# Screening films with (010) faces by ionisation energy

The question here is which of 11 films with (010) faces has an ionisation energy of 4.524 eV, within 0.040 eV. We calculate the ionisation energy for one candidate at a time, using WC in SIESTA 5.4.2. All structures used here were first relaxed with r2SCAN. We start from results that are already available. Earlier calculations give the following values of band gap for the candidates.

| candidate | crystal structure | film | band gap (eV) |
|---|---|---|---|
| In3SbAsP(010) | Cm | 8.9 Å | 1.068 |
| Sc2Ge2Te4Se(010) | Cm | 8.6 Å | 0.915 |
| Ge2Sb2Te5(010) | Cm | 6.0 Å | 0.792 |
| CuPbAsO4(010) | P-1 | 11.4 Å | 2.082 |
| AlGaInAs3(010) | Imm2 | 8.2 Å | 1.068 |
| ZnSnAsP(010) | Cc | 4.1 Å | 1.052 |
| Sn2Te5(010) | C2/m | 10.7 Å | 0.433 |
| Al3GaIn2As3P3(010) | Cm | 18.2 Å | 1.090 |
| ScTaO4(010) | P2/c | 5.7 Å | 4.045 |
| MgZnO2(010) | Pmc2_1 | 5.6 Å | 2.289 |
| Ge2TeSe(010) | Cm | 10.1 Å | 0.848 |

To choose among the candidates, we relied on a trend seen in earlier results for films with (010) faces: a larger band gap mostly comes with a higher ionisation energy.

Our first candidate, CuPbAsO4(010), gives an ionisation energy of 5.615 eV. Since the value is too high, the next choice is Sn2Te5(010), with a smaller band gap of 0.433 eV. Its result is 4.531 eV. This crystal is the one the search was after. Finding it took two runs in total.